The minimum direct gap of MoTe2 (single layer) depends on the biaxial strain in its plane. Target: 1.327 eV, tolerance 0.020 eV. Each run is an HSE06 calculation in VASP. Geometry relaxation was done with a different method, PBE, before these calculations. Results can be obtained only for 0, +1.5, +3 and +6 %.

First run, at +1.5 %: 1.436 eV.

The value is above target. To find the direction, we run at +6 %. Result: 1.114 eV.

The last two points, joined by a straight line, hit the target near +3.0 %. Next run: +3 %. Result: 1.313 eV.

The target was 1.327 eV. This result is within the tolerance, so the search stops.